### A prescribed in-plane stress for BaMnAsP (I4/mmm) and the biaxial strain in the (110) plane required to reach it

The following question is considered: at which biaxial strain in the (110) plane is an in-plane stress of -1.194 GPa obtained for BaMnAsP (I4/mmm), within 0.200 GPa? It is answered by calculations with PBEsol in VASP. The settings open to calculation are restricted to -1.6, -0.8, +0.8 and +1.6 %.

A value of 2.027 GPa results from the first run, at +1.6 %. The value obtained so far is too high. Since more stretching needs more tensile stress, the next run is made at -0.8 %, which gives -1.165 GPa. This is within the tolerance, and the search ends.